# Matching a desired minimum optical phonon frequency within a set of crystals that contain indium

The question here is which of 8 crystals that contain indium has a minimum optical phonon frequency of 43.4 cm⁻¹, within 2.0 cm⁻¹. The minimum optical phonon frequency is calculated one candidate at a time with PBE in Quantum ESPRESSO.

The table below gives the volume per atom of the candidates, as obtained in earlier calculations.

| candidate | volume per atom (Å³) |
|---|---|
| Al2InP2N (P3m1) | 18.961 |
| Lu2InN3 (Immm) | 13.196 |
| AlInSbAs (Pmm2) | 29.592 |
| GaInAs2 (P3m1) | 26.663 |
| InCuSe2 (P3m1) | 25.360 |
| Cs2NaInCl6 (Fm-3m) | 31.060 |
| SrLi3InTe4 (P-43m) | 34.496 |
| GaIn3N4 (P-43m) | 14.852 |

For crystals that contain indium, previous results indicate that the minimum optical phonon frequency is mostly lower where the volume per atom is larger. This trend is used to choose candidates.

We start with Lu2InN3, which gives 96.1 cm⁻¹. Since the value is too high, the next candidate is GaInAs2, with a larger volume per atom of 26.663 Å³. Its result is 45.1 cm⁻¹. This crystal therefore meets the requirement, which completes the search.